**Which of the crystals of space group Pm has the density we want**

Out of 16 crystals of space group Pm, we look for one with a density of 6.344 g/cm³, within 0.200 g/cm³, and compute the density one candidate at a time with PBEsol in GPAW. We already know the mean atomic mass of every candidate, so we list it here:

| candidate | mean atomic mass (u) |
|---|---|
| Ga2In2SeS3 | 68.0 |
| CsSrBr2Cl | 83.2 |
| Al2In2BiP3 | 73.2 |
| Pb6Te2Se3S | 147.3 |
| TaNbAsP | 94.9 |
| PdPtSiGe | 100.6 |
| Zn6WMoN8 | 49.0 |
| Pt3IrSi4 | 111.2 |
| Hf3SiGe2N8 | 58.6 |
| ZrGeSn2O8 | 44.1 |
| PdPt2RuSi2Ge2 | 99.9 |
| Ta2NbAsC2 | 92.3 |
| Pd2PtRuGe4 | 99.9 |
| BaSr2PbHF7 | 54.5 |
| CoNi2Cu3Sn2 | 75.5 |
| CoNiPd2Si2Ge2 | 66.5 |

Among crystals of space group Pm, a higher mean atomic mass mostly goes with a higher density, judging by earlier results. That guides our choice here.

We start with CoNi2Cu3Sn2, and its density comes out at 9.674 g/cm³.

The result is above the target, so we go for a lower mean atomic mass. With ZrGeSn2O8, at 44.1 u, we get 6.313 g/cm³.

That is the one we want, so we stop the search after two runs.